I looked for a crystal among 11 point defects in crystals that contain selenium whose change in volume per atom is −0.975 % to within 0.200 %, computing one at a time with r2SCAN+D3(BJ) in VASP 6.6.1. Each candidate's distance to the site's neighbours, from earlier calculations:

```
candidate	crystal structure	defect	mean distance to neighbours (Å)
GaInSe2	P3m1	Zn-doped, cell of 32 atoms	2.5017
Bi4Se3	R-3m	Sn-doped, cell of 28 atoms	2.9935
WMoTeSe3	P3m1	Nb-doped, cell of 24 atoms	2.6525
HfSeS	P3m1	Br-doped, cell of 27 atoms	2.7972
NbWMo2Se8	P-6m2	Bi-doped, cell of 36 atoms	2.8607
PtSnSe2S2	P3m1	Ga-doped, cell of 24 atoms	2.5418
Sn2SeS3	P3m1	Al-doped, cell of 24 atoms	2.4666
TaMoSeS3	P3m1	In-doped, cell of 24 atoms	2.5757
Hf2SeS3	P3m1	Cl-doped, cell of 24 atoms	2.6569
TaMo3Se8	P-6m2	Br-doped, cell of 36 atoms	2.6308
Mo2TeSe2S	P3m1	As-doped, cell of 36 atoms	2.5598
```

Going by past results for point defects in crystals that contain selenium, those with a larger distance to the site's neighbours mostly show a larger change in volume per atom, and the candidate is chosen accordingly. First candidate Cl-doped Hf2SeS3, result −0.295 %. Since the value is too high, the next candidate is Br-doped TaMo3Se8, whose distance to the site's neighbours is smaller (2.6308 Å). Result: 0.017 %. The result of Br-doped TaMo3Se8 moved away from the target, so the distance to the site's neighbours is only part of the picture. Since the value is too high, the next candidate is As-doped Mo2TeSe2S, whose distance to the site's neighbours is smaller (2.5598 Å). Result: −1.104 %. This crystal fits, so the search stops.